We now ask which of 9 crystals of space group I4/mmm has a longitudinal speed of sound of 3.3 km/s, within 0.2 km/s. The longitudinal speed of sound is calculated with SevenNet-l3i5 in SevenNet, one candidate at a time.

Below, the candidates are listed with their mean atomic mass, which we know beforehand.

| candidate | mean atomic mass (u) |
|---|---|
| Sc2GaN3 | 33.6 |
| In2TeO2 | 77.8 |
| Zn2CuO3 | 40.4 |
| Sc2AlN3 | 26.5 |
| AlIr7 | 171.6 |
| Sc2InN3 | 41.1 |
| AlPd7 | 96.5 |
| Cs2CdF4 | 64.9 |
| BaTiSb2 | 107.2 |

Earlier results for crystals of space group I4/mmm show that those with a higher mean atomic mass mostly have a lower longitudinal speed of sound. We use this to guide the choice of candidates.

1. We begin with Sc2InN3, which gives 7.6 km/s.
2. We are above the target, and a crystal with a higher mean atomic mass comes next: BaTiSb2, at 107.2 u. Its result is 3.3 km/s.

This is close enough to the target, so we have found the crystal in question.